At which share of Cd replaced by Mg does the density of CdHgS2 (R3m) come to 5.20 g/cm³, within 0.08 g/cm³? We determine this with r2SCAN in the unnamed code. Calculations are possible at 0, 33.3, 66.7 and 100 % and at no intermediate or further settings.

The first run, at 33.3 %, gives 5.72 g/cm³. The value is too high. With only one run we cannot tell the direction, so we try 0 % as well and obtain 6.09 g/cm³.

From a linear estimate through the last two runs, the target lies at about 80 %. The closest setting we can use is 66.7 %, which gives 5.34 g/cm³. The result approaches the target but does not reach it. A run further on, at 100 %, gives 4.94 g/cm³. The search ends without a match. Between 66.7 % and 100 % the results pass 5.20 g/cm³, but neither is close enough. The best of them is 66.7 %, which gives 5.34 g/cm³. Interpolating linearly between the two results gives roughly 78 % for the target.